Searching crystals that contain niobium for a wanted density

Using LDA in ABINIT, we calculate the density of 10 crystals that contain niobium one at a time until one comes to 7.1 g/cm³, within 0.1 g/cm³.

The mean atomic mass needs no new calculation. The values for all candidates are these:

| candidate | structure | mean atomic mass (u) |
|---|---|---|
| NbB2 | P6/mmm | 38 |
| NbPd2 | Immm | 102 |
| Nb2CN | R-3m | 53 |
| Nb2O5 | C2 | 38 |
| Nb2AsC | P6_3/mmc | 68 |
| NbAs | I4_1md | 84 |
| NbRh | Pmma | 98 |
| NbTe2 | CdI2 type | 116 |
| TiNb | Cmmm | 70 |
| NbRu | Cmmm | 97 |

Previous results for crystals that contain niobium point to a simple trend, in which those with a higher mean atomic mass mostly also have a higher density. The choice of candidates follows this trend.

We start with Nb2CN, which gives 8.3 g/cm³.

To bring the result down, we choose NbB2, whose mean atomic mass is lower at 38 u. The calculation gives 7.1 g/cm³.

Its value matches the target of 7.1 g/cm³ within the tolerance, so this is the crystal the search was meant to find.